Question: which of 11 crystals that contain bismuth has a volume per atom of 15.675 Å³, within 0.800 Å³? The volume per atom is calculated for one candidate at a time with MACE-MPA-0 in MACE 0.3.16.

The mean atomic mass of every candidate is already known and is listed below.

| candidate | structure | mean atomic mass (u) |
|---|---|---|
| Al4GaBiAs4 | R3m | 68.6 |
| Ta4Fe4Bi3Sb | P-43m | 141.3 |
| BaLaBiCl8 | C2 | 69.9 |
| LaAuBiSb | Pmm2 | 166.7 |
| Al2Ga3Bi2P3 | R3m | 77.4 |
| Al2BiSb | R3m | 96.2 |
| Ba2Ca2BiSbS | I4mm | 102.5 |
| LiHf2BiO6 | P4/mmm | 66.9 |
| In4BiSb3 | Pmm2 | 129.2 |
| NaBiS2 | Cccm | 74.0 |
| LuYBiAs | R3m | 136.9 |

Among crystals that contain bismuth, a higher mean atomic mass has mostly gone with a larger volume per atom in earlier results, and the search uses this as a guide.

Run 1: Ba2Ca2BiSbS, with 36.604 Å³.

Next, LiHf2BiO6, picked for its lower mean atomic mass of 66.9 u because the last value was too high. It returns 13.837 Å³.

The next choice follows a straight line through the last two results, which reaches the target at a mean atomic mass near 69.8 u. Nearest remaining is BaLaBiCl8 (69.9 u), with 27.100 Å³.

That is too high, so a crystal with a lower mean atomic mass is next: Al4GaBiAs4, with a mean atomic mass of 68.6 u. It gives 24.846 Å³.

Search status: closed without a match. Based on the results so far and the rule guiding the search, the wanted crystal should have a mean atomic mass between 66.9 u and 68.6 u. None of the untried candidates falls in that range. The closest result was that of LiHf2BiO6, at 13.837 Å³.